Which of 9 crystals of four elements has a minimum direct gap of 0.9 eV, within 0.1 eV? We calculate the minimum direct gap for one candidate at a time with RPBE in GPAW. The calculations start from structures that had already been relaxed with r2SCAN.

Each candidate comes with a known mean atomic mass, as listed below.

```
candidate  structure  mean atomic mass (u)
SiGeSnO6          Cc                  35.0
Sr2TiPbO6      Fm-3m                  52.6
Ba2HfPbO6     P4/mmm                  75.6
CsSnI2Br      P4/mmm                 117.1
CsPbI2Br      P4/mmm                 134.8
CsGeI2Br      P4/mmm                 107.8
SrCaTi2O6     P4/mmm                  31.9
BaCdSbF       P4/nmm                  97.6
NbCu3Se3S        R3m                  69.1
```

Previous results for crystals of four elements point to a simple trend, in which those with a higher mean atomic mass mostly have a smaller minimum direct gap. The choice of candidates follows this trend. NbCu3Se3S goes first, with a minimum direct gap of 1.9 eV. The value is too high. CsSnI2Br has a higher mean atomic mass, namely 117.1 u, so it comes next, giving 0.4 eV. Drawing a straight line through the last two points, we expect the target at a mean atomic mass of roughly 101.1 u. BaCdSbF, with 97.6 u, is nearest among those left. Its result is 0.4 eV. Too low, so we move to a lower mean atomic mass and try Ba2HfPbO6 (75.6 u). Its result is 0.9 eV. The value agrees with the target within the tolerance, and the search is complete after four runs.